### Finding the pressure that gives Ga3AlN4 (Pm) a chosen lattice parameter a

The question is which pressure brings the lattice parameter a of Ga3AlN4 (Pm) to 5.02 Å, within 0.01 Å. Calculations with MACE-MPA-0 in MACE answer it. The available settings are 0, 5, 10, 15 and 20 GPa. No others can be run.

At 0 GPa, the first result is 5.21 Å. The value so far is too high. It is known that pressure usually shortens the lattice parameters. This points to 5 GPa. The run there gave 5.16 Å.

The linear estimate from the last two runs is about 19.0 GPa. The closest setting on offer is 20 GPa. The result is 5.02 Å. The result lies within the tolerance. No further runs are needed.